Calculations with WC, performed in GPAW 26.7.0, are used to locate the share of In replaced by Ga at which In4SbP3 (P-43m) has a mean nearest-neighbour distance of 2.4511 Å, within 0.0080 Å. Within this study, a crystal can be computed at 0, 25, 50, 75 and 100 % only.

The search begins at 0 %, where the result is 2.5918 Å. Since the first run already used an extreme setting and its result came out too high, there was no choice about the direction of the next step. That step was 50 %, with a result of 2.4740 Å.

Direction correct, distance too short: the next run goes on to 100 % and gives 2.4248 Å. A linear estimate from the two most recent results points to roughly 73 %. The closest setting that can be used is 75 %, and it yields 2.4485 Å. That is close enough to the target of 2.4511 Å, so the search stops after four runs.

The table below lists every run described above, in the order in which the runs were carried out.

```
share replaced (%)  mean nearest-neighbour distance (Å)
0                                                2.5918
50                                               2.4740
100                                              2.4248
75                                               2.4485
```